The goal is to find the biaxial strain in the (0001) plane at which the volume per atom for Li2ZrTeO6 (R3) comes to 11.16 Å³, within 0.02 Å³. I ran PBE calculations in VASP 6.6.1 at several settings. Runs are limited to -1.6, -0.8, 0, +0.8 and +1.6 %, and no other settings are available.

The first setting tried is 0 %, which gives 11.04 Å³.

The current value is too low, and stretching a crystal usually gives it more volume. That makes +1.6 % the sensible next step. It gave 11.27 Å³.

The linear estimate from the last two runs is about +0.83 %. I used the nearest available setting, +0.8 %, and got 11.16 Å³.

That sits within the tolerance of the target, so no further runs are needed. Total: three runs.